The task is to find the pressure that brings the maximum atomic spin moment of VInSnC (P3m1) to 0.467 μB, within 0.010 μB. Calculations with PBE in GPAW answer it. We restrict the search to 0, 0.5, 1, 1.5 and 2 GPa, since the setup allows runs at these settings only.

Our first run uses 0 GPa and returns 0.670 μB. At the outermost setting the first run gives a value that is too high. The remaining candidates all lie on one side, and the next run, with 0.5 GPa, gives 0.589 μB.

The direction is right and the step too small. We go on to 1 GPa and get 0.523 μB. A linear estimate from the last two runs puts the target near 1.42 GPa. We run the nearest available setting, 1.5 GPa, and get 0.469 μB. That meets the tolerance, and the search for 0.467 μB ends here.

We list the runs from this report in the table below, keeping the order in which they were made.

```
pressure (GPa)  max. spin moment of an atom (μB)
0                                          0.670
0.5                                        0.589
1                                          0.523
1.5                                        0.469
```